Using Quantum ESPRESSO at the PBEsol level, we search for the biaxial strain in the (001) plane at which NbC (rock salt) attains a volume per atom of 11.141 Å³, to within 0.030 Å³. Runs are available exclusively at -1.6, -0.8, 0, +0.8 and +1.6 %, and no intermediate settings were examined.

Starting at 0 %, we obtain 10.995 Å³. The present value is too low. Because stretching a crystal usually gives it more volume, the appropriate next setting is +1.6 %, and this yields 11.278 Å³. A linear estimate from the two latest runs gives approximately +0.83 %. Running at the nearest available setting, +0.8 %, yields 11.136 Å³. Agreement with 11.141 Å³ is thus achieved within the tolerance, concluding the search after three runs.

All calculations are summarised in the following table, in chronological order.

<table>
<tr><th>strain (%)</th><th>volume per atom (Å³)</th></tr>
<tr><td>0</td><td>10.995</td></tr>
<tr><td>1.6</td><td>11.278</td></tr>
<tr><td>0.8</td><td>11.136</td></tr>
</table>